Searching films with (10-10) faces for a target ionisation energy

The question here is which of 13 films with (10-10) faces has an ionisation energy of 5.59 eV, within 0.07 eV. The ionisation energy is calculated with PBEsol in VASP, one candidate at a time.

For each candidate, the band gap from earlier calculations is as follows.

```
candidate	crystal structure	film	band gap (eV)
CdHgS2(10-10)	P6_3mc	3.6 Å	1.2
GaSb(10-10)	wurtzite	7.5 Å	0.5
Cd3Hg3TeSe2S3(10-10)	P31m	6.4 Å	1.5
HgS(10-10)	P3_221	8.3 Å	1.2
Mg3Se2S(10-10)	P-3m1	9.8 Å	0.6
ZnO(10-10)	wurtzite	5.6 Å	1.3
Cs2MgCdBr6(10-10)	P-3m1	19.7 Å	3.3
MgZnO2(10-10)	R-3m	4.3 Å	0.9
CdSe(10-10)	wurtzite	3.7 Å	1.7
LaScO3(10-10)	P6_3/mmc	9.7 Å	3.0
ScAl2InO6(10-10)	P-3m1	11.2 Å	1.9
GaN(10-10)	wurtzite	13.8 Å	1.6
ZrHfC2(10-10)	R-3m	3.8 Å	0.4
```

Earlier results for films with (10-10) faces show that those with a larger band gap mostly have a higher ionisation energy. This guides the choice of the next candidate. Starting with Cd3Hg3TeSe2S3(10-10), we obtain 5.72 eV. The result lies above the target, so the search moves to a smaller band gap. ZnO(10-10), at 1.3 eV, gives 5.89 eV. ZnO(10-10) moves the result away from the target, against what its band gap would suggest. The search continues with this in mind. Since the result exceeds the target, the next choice is MgZnO2(10-10), whose band gap of 0.9 eV is smaller. It yields 4.09 eV. The value lies below the target. The next candidate, CdHgS2(10-10), has a larger band gap of 1.2 eV and yields 5.56 eV. This crystal meets the target of 5.59 eV, and the search stops after four runs.